This record follows a search for the pressure that brings the mean nearest-neighbour distance of KLaHf2O6 (Fm-3m) to 2.200 Å, within 0.002 Å. All runs used PBE in VASP. Calculations are available only at the following settings: 0, 3, 6, 9 and 12 GPa.

A first calculation at 3 GPa yields 2.222 Å.
Given that the value is too high and that pressure usually brings the atoms closer together, the appropriate next setting is 9 GPa. It yields 2.199 Å.
The result lies within the tolerance, and no further runs are needed.
For an exact value of 2.200 Å, interpolation between the runs gives about 8.74 GPa.